Out of 16 crystals that contain titanium, I looked for one with a volume per atom of 18.1 Å³, within 0.5 Å³. Each candidate was calculated in turn using r2SCAN in the unnamed plane-wave code. The mean atomic mass of each candidate is already known and is listed in the table below.

```
candidate,structure,mean atomic mass (u)
TiVC2,P4/mmm,31
ZrTiIrMo,F-43m,107
ZrTiGe,P4/nmm,71
Zr2TiIn,P4/mmm,86
BaTi2SnO7,Imma,42
TiPd7,Fm-3m,99
TiAl2O5,Cmcm,23
Ti2CrB2,P4/mbm,34
TiTaNbCN2,P1,60
Ti6AlInC2,P4/mmm,45
Ti3Nb3Si4,Amm2,53
HfTi2Te3,P-62c,110
TiMoN2,P4/mmm,43
BaLa2TiO6,R32,56
TiIr7,Fm-3m,174
ZrTi2TaN4,P4mm,53
```

In earlier results for crystals that contain titanium, the mean atomic mass and the volume per atom mostly rise together, with a higher mean atomic mass going with a larger volume per atom, and this guided the choice. First, HfTi2Te3 was calculated, and the result is 22.1 Å³. As this is too high, a crystal with a lower mean atomic mass was needed, and ZrTiGe, at 71 u, gives 18.5 Å³. This is close enough to 18.1 Å³ to meet the tolerance, so this crystal is the one that was wanted.